Matching a desired ionisation energy within films with (11-20) faces that contain sulfur

This study searches 12 films with (11-20) faces that contain sulfur for an ionisation energy of 4.439 eV within 0.070 eV. Each candidate is evaluated in turn with PBEsol as implemented in GPAW with local orbitals.

The candidates are listed below together with their band gap, as obtained in earlier calculations.

<table>
<tr><th>candidate</th><th>crystal structure</th><th>film</th><th>band gap (eV)</th></tr>
<tr><td>CdHgTeS(11-20)</td><td>P3m1</td><td>6.6 Å</td><td>1.415</td></tr>
<tr><td>Zn3SeS2(11-20)</td><td>P3m1</td><td>3.9 Å</td><td>2.945</td></tr>
<tr><td>Ga2CS(11-20)</td><td>R3m</td><td>8.8 Å</td><td>0.737</td></tr>
<tr><td>GeSnSeS(11-20)</td><td>R3m</td><td>8.0 Å</td><td>0.756</td></tr>
<tr><td>MgCdS2(11-20)</td><td>P3m1</td><td>8.2 Å</td><td>2.497</td></tr>
<tr><td>Pb2SeS(11-20)</td><td>R-3m</td><td>8.5 Å</td><td>1.118</td></tr>
<tr><td>CdS(11-20)</td><td>wurtzite</td><td>6.2 Å</td><td>2.065</td></tr>
<tr><td>GeS(11-20)</td><td>R3m</td><td>11.3 Å</td><td>0.783</td></tr>
<tr><td>GaCuS2(11-20)</td><td>P3m1</td><td>5.6 Å</td><td>0.776</td></tr>
<tr><td>Sn2SeS(11-20)</td><td>R-3m</td><td>8.3 Å</td><td>0.714</td></tr>
<tr><td>ZnHgS2(11-20)</td><td>P3m1</td><td>5.9 Å</td><td>1.849</td></tr>
<tr><td>MgCdSeS(11-20)</td><td>–</td><td>8 Å, Se at the surface</td><td>2.074</td></tr>
</table>

For films with (11-20) faces that contain sulfur, earlier data suggest that the ionisation energy is mostly higher where the band gap is larger, which is used to direct the search.

1. We begin with GeS(11-20), for which the ionisation energy is 4.810 eV.
2. Since the result lies above the target, the next candidate should have a smaller band gap. The choice is Sn2SeS(11-20) (0.714 eV), giving 4.447 eV.

Agreement with 4.439 eV is achieved within the tolerance, identifying this crystal as the one sought.